This page tracks a search: what thickness of a film with (110) faces brings the surface energy of Li2ClF (P4/mmm) to -0.078 J/m², to within 0.010 J/m²? The calculations use PBEsol in VASP. The workflow accepts only 7.1, 11.8, 16.5 and 21.2 Å as settings, so the answer has to come from this list.

At 7.1 Å, the first calculation yields -0.053 J/m².

Our first run sits at an extreme setting, and its value comes out too high. Only settings on one side remain, so we try 11.8 Å next, which gives -0.080 J/m².

That is close enough to the target of -0.078 J/m², and the search ends.